## Searching crystals that contain tantalum for a given elastic constant C33

Which of these 13 crystals that contain tantalum reaches an elastic constant C33 of 272.2 GPa, to within 10.0 GPa? Candidates were calculated one by one, PET-OMat-S in UPET.

For reference, here is the mean nearest-neighbour distance of every candidate, taken from earlier calculations:

```
candidate           mean nearest-neighbour distance (Å)
Ta2Ge2SnC (I-4m2)                                  2.36
TiTaSiC (R3m)                                      2.29
Ti2Ta2Al5Ni (P4mm)                                 2.73
TaCu (R-3m)                                        2.80
TaNb2P3 (P-6m2)                                    2.55
Ta3NbCo8 (P3m1)                                    2.50
TaNb4N5 (I4/mmm)                                   2.19
TaNbO4 (I4_1md)                                    2.02
Ta4V6SiSn (P-3m1)                                  2.61
ZrTa2N3 (P-6m2)                                    2.25
ZrHf4Ta5Si6 (P3)                                   2.66
ZrTa6C7 (R-3m)                                     2.24
TaMo3N4 (P-3m1)                                    2.18
```

Earlier results for crystals that contain tantalum show that those with a larger mean nearest-neighbour distance mostly have a lower elastic constant C33. That guides the choice here.

1. First candidate: TaCu, with an elastic constant C33 of 259.4 GPa.
2. That is below target. Next is ZrHf4Ta5Si6, with a smaller mean nearest-neighbour distance of 2.66 Å. Result: 271.2 GPa.

This crystal meets the target within the tolerance. Total: two runs.